This memo reports a search among 10 films that contain tantalum for one with an ionisation energy of 6.4 eV, to within 0.1 eV. Candidates are calculated one after another with r2SCAN using VASP. From earlier calculations, the mean nearest-neighbour distance of each candidate is:

```
candidate	crystal structure	film	mean nearest-neighbour distance (Å)
ScTaN2(11-20)	P6_3/mmc	6.1 Å	2.071
TaFeO4(001)	P2_1/c	10.2 Å	1.916
NaTaN2(11-20)	R-3m	4.7 Å	2.126
TaNbAsP(010)	Imm2	3.4 Å	2.442
LaTi2TaO8(100)	I-4m2	10.6 Å	1.870
TaNbO5(010)	P2_1/m	9.6 Å	1.877
TaRhO4(110)	I4_1md	7.1 Å	1.922
TaInO4(001)	P2/c	7.8 Å	1.936
TaTlS3(010)	Pnma	3.5 Å	2.400
TaAs(110)	I4_1md	6.1 Å	2.577
```

As earlier results for films that contain tantalum show, a larger mean nearest-neighbour distance usually means a lower ionisation energy. Candidates are chosen with this in mind. TaAs(110) was calculated first and gives 4.1 eV. That is too low, so a crystal with a smaller mean nearest-neighbour distance is next: NaTaN2(11-20), with a mean nearest-neighbour distance of 2.126 Å. It gives 3.7 eV. Contrary to the trend, NaTaN2(11-20) moves the result away from the target. The search proceeds with mean nearest-neighbour distance as a rough guide only. Since the result falls short, LaTi2TaO8(100) is chosen for its smaller mean nearest-neighbour distance of 1.870 Å. Result: 7.0 eV. Drawing a straight line through the last two points places the target near a mean nearest-neighbour distance of 1.917 Å. TaFeO4(001) (1.916 Å) is nearest among those left and gives 6.4 eV. Target of 6.4 eV met. This crystal is the one the search was after.